We searched 14 crystals that contain oxygen for one with a mean nearest-neighbour distance of 1.70 Å, to within 0.02 Å. Candidates were calculated one after the other with MACE-MPA-0 in MACE. The table below lists the mean atomic mass of each candidate, which is already known.

```
candidate     structure  mean atomic mass (u)
TiSi2O6            C222                  22.2
LuTaO4             P2/c                  70.0
LiAgB2O4            I-4                  25.1
Zn3Sb2O8         P2_1/c                  43.7
PtRhO4             Pmmm                  60.3
ZrHfTiGeO8         Pmmm                  43.2
HfTiAlCuO6           R3                  41.3
Ba2PdO3            Immm                  71.5
Al2BiAsO6            Pm                  43.4
NaLaRu2O6          Amm2                  46.0
NaNiO2         P6_3/mmc                  28.4
Sn2Pb4Bi2O13       Imm2                  80.6
ZrGeO4           P4/nbm                  38.0
K2LiOs2O6           R-3                  51.1
```

In earlier results for crystals that contain oxygen, the mean atomic mass and the mean nearest-neighbour distance mostly rise together, so that a higher mean atomic mass goes with a larger mean nearest-neighbour distance. We use this to pick candidates. A first calculation for K2LiOs2O6 gives 2.16 Å. This is too high, so the next candidate should have a lower mean atomic mass. We chose TiSi2O6, with a mean atomic mass of 22.2 u, which gives 1.65 Å. A linear estimate from the last two results places the target near a mean atomic mass of 25.0 u. The closest remaining candidate is LiAgB2O4, at 25.1 u, which gives 1.70 Å. This crystal therefore meets the requirement, and no further candidates need to be calculated.